Gallium-doped crystals: locating a crystal with a prescribed substitution energy

Among 12 gallium-doped crystals, the aim was to find one with a substitution energy of -0.694 eV within 0.100 eV. The substitution energy was calculated for one candidate at a time with PBEsol in the unnamed code.

Values of the change in volume per atom from earlier calculations are given for all candidates in the table that follows.

| candidate | crystal structure | defect | change in volume (%) |
|---|---|---|---|
| TiSiGe | Fdd2 | Ga-doped, cell of 36 atoms | 0.62 |
| Ba5Sn3 | I4/mcm | Ga-doped, cell of 32 atoms | -0.34 |
| AuSn2 | Pbca | Ga-doped, cell of 24 atoms | -1.33 |
| MnSnO3 | R3c | Ga-doped, cell of 40 atoms | -2.05 |
| ZrTi2Pb3O9 | P4mm | Ga-doped, cell of 30 atoms | 0.64 |
| Pd2SiGe | Pmc2_1 | Ga-doped, cell of 32 atoms | 0.28 |
| Na7Al3O8 | P-1 | Ga-doped, cell of 36 atoms | 0.67 |
| CoSi2 | fluorite | Ga-doped, cell of 24 atoms | 3.41 |
| ZnCu2SiSe4 | I-4 | Ga-doped, cell of 32 atoms | 1.33 |
| Si6GeC5 | Pmm2 | Ga-doped, cell of 48 atoms | 0.85 |
| KHgAs | P6_3/mmc | Ga-doped, cell of 24 atoms | -0.50 |
| NiSi | Pnma | Ga-doped, cell of 32 atoms | 0.60 |

For gallium-doped crystals, previous results indicated that a larger change in volume per atom was mostly accompanied by a higher substitution energy. This trend was used to choose the next candidate. The first candidate was Ga-doped Ba5Sn3, for which the substitution energy came out as 1.404 eV. As the last result was too high, the search moved to a smaller change in volume per atom and took Ga-doped MnSnO3 (-2.05 %), giving -0.646 eV. This value agreed with the target of -0.694 eV within the tolerance, and the crystal was taken as the one sought.